The question here is at which strain along [001] under uniaxial stress the volume per atom of TiNb2N3 (Immm) reaches 10.457 Å³, within 0.006 Å³. We answer it with MACE-MPA-0 calculations in MACE. The available settings are limited to -2, -1, 0, +1 and +2 %.

We start at 0 % and get 10.482 Å³. Our current value is too high, and stretching a crystal usually gives it more volume. The search therefore moves to -2 %, which gives 10.428 Å³. A straight line through the last two runs reaches the target at about -0.9 %. The nearest setting available is -1 %, which gives 10.454 Å³. The result is close enough to the target, so we are done after three runs.